Setting the in-plane stress of ZrMoSe4 (P-6m2): a search over biaxial strain in the (0001) plane

ZrMoSe4 (P-6m2): the biaxial strain in the (0001) plane is sought at which the in-plane stress equals 3.551 GPa within 0.400 GPa. Runs use LDA in SIESTA. The available settings are limited to -2, -1, +1 and +2 %.

The search begins at +1 %, with a result of 1.841 GPa. More stretching needs more tensile stress. With the value too low, the next run uses +2 % and gives 3.528 GPa. The result lies within tolerance. Total: two runs.